Among 11 crystals of space group C2/m, one with a mean nearest-neighbour distance of 2.60 Å, within 0.03 Å, is sought. Candidates are calculated one at a time with MACE-MPA-0 in MACE.

The known mean atomic masses of the candidates are listed below.

| candidate | mean atomic mass (u) |
|---|---|
| Ti3Cr2N5 | 31.76 |
| Y2AlSi2Pb | 78.03 |
| Si3Ge | 39.22 |
| W3MoSi8 | 72.68 |
| RhIr3 | 169.89 |
| YGa4N5 | 43.78 |
| Mn4ZnO8 | 31.78 |
| Al4Ir3 | 97.80 |
| Bi | 208.98 |
| LuAlSe3 | 87.77 |
| SrCaNi4As4 | 66.22 |

The choice rests on earlier results for crystals of space group C2/m, in which a higher mean atomic mass mostly comes with a larger mean nearest-neighbour distance. Calculated first, Y2AlSi2Pb gives a mean nearest-neighbour distance of 2.79 Å. That is too high, so a crystal with a lower mean atomic mass comes next: YGa4N5, with 43.78 u. It gives 2.09 Å. A straight line through the last two results puts the target at a mean atomic mass of about 68.73 u. Of those left, SrCaNi4As4 comes nearest (66.22 u), and it gives 2.51 Å. By a straight line through the last two results, the target lies at a mean atomic mass of roughly 71.03 u. Next is W3MoSi8 (72.68 u), with a result of 2.61 Å. It is therefore the crystal that was sought, and no further candidates need checking.